### Tuning the band gap of Ga2SeS (P6_3mc) by biaxial strain in the (0001) plane

The task is to find the biaxial strain in the (0001) plane that brings the band gap of Ga2SeS (P6_3mc) to 1.384 eV within 0.010 eV. To this end, calculations were performed with PBE+D3(BJ) in VASP. It should be noted that results can be obtained only at -1.5, -1, -0.5 and 0 %.

The initial run was made at 0 % and produced 1.192 eV. The starting setting was the most extreme one available. Its value fell short of the target. Settings on the far side do not exist, so the search moved the other way. With -1 %, the value is 1.347 eV. As the last step did not go far enough, though in the right direction, the next setting was -1.5 %. It produced 1.389 eV. The result is within the tolerance, so no further runs are required. An interpolation between the runs indicates that a value of exactly 1.384 eV corresponds to roughly -1.440 %.